For MnFeNi3Pd3 (P-4m2), the biaxial strain in the (001) plane is sought at which the mean nearest-neighbour distance equals 2.5523 Å, within 0.0010 Å. Calculations with PBEsol, carried out in VASP, provide the answer. The available settings are restricted to -2, -1, 0, +1 and +2 %, and no intermediate values can be computed.

A first calculation at -2 % yields 2.5367 Å. The value obtained so far is too low. Since stretching a crystal usually moves its atoms apart, the next run is made at 0 %, which gives 2.5473 Å. A straight line through the last two runs reaches the target at about +0.9 %. The nearest available setting is +1 %, which gives 2.5525 Å. This result agrees with the target of 2.5523 Å within the tolerance, and the search ends after three runs.

The following table gives all runs in the order in which they were made.

| strain (%) | mean nearest-neighbour distance (Å) |
|---|---|
| -2 | 2.5367 |
| 0 | 2.5473 |
| 1 | 2.5525 |